Which of 10 crystals that contain tin has a mean nearest-neighbour distance of 2.08 Å, to within 0.03 Å? The mean nearest-neighbour distance is calculated with r2SCAN in VASP, one candidate at a time. The known mean atomic masses of the candidates are these.

| candidate | mean atomic mass (u) |
|---|---|
| CdCu2SnTeSe3 (Cm) | 90.3 |
| AgAuSn8 (C222) | 125.5 |
| TiWMoSnS8 (P-1) | 58.6 |
| HfGe2Sn (R3m) | 110.6 |
| ZrSnPb2O6 (P4mm) | 72.0 |
| Cu2AgSn (R3m) | 88.4 |
| Sn6CO (P312) | 92.5 |
| SiSn3O8 (P2/m) | 42.7 |
| LaTiAlSnO6 (F-43m) | 42.8 |
| InAg6Sn (Pmm2) | 110.1 |

We are guided by earlier results for crystals that contain tin: within this group, a higher mean atomic mass mostly goes with a larger mean nearest-neighbour distance.

We begin with InAg6Sn, and its mean nearest-neighbour distance is found to be 2.91 Å.

Too high, so a lower mean atomic mass is wanted. We take SiSn3O8 (42.7 u), which yields 1.94 Å.

A linear estimate from the last two results points to a mean atomic mass of roughly 52.4 u. Among those not yet tried, TiWMoSnS8 lies nearest with 58.6 u, and we obtain 2.43 Å.

A straight line through the last two results puts the target at a mean atomic mass of about 47.2 u. Of the candidates left, LaTiAlSnO6 (42.8 u) comes nearest, and it gives 2.07 Å.

This crystal is therefore the one we wanted, found after four runs.